# Determination of the pressure required for a target mean nearest-neighbour distance in HfTi2NbO8 (Pmmm)

The pressure at which the mean nearest-neighbour distance of HfTi2NbO8 (Pmmm) reaches 1.9801 Å, within 0.0020 Å, was determined from r2SCAN calculations performed with VASP. The available settings are restricted to 0, 4, 8 and 16 GPa.

At 0 GPa, a value of 1.9925 Å was obtained.

The value obtained so far was too high. Since pressure usually brings the atoms closer together, the search moved to 4 GPa, which gave 1.9802 Å.

This result agrees with the target within the tolerance, so that no further runs were required.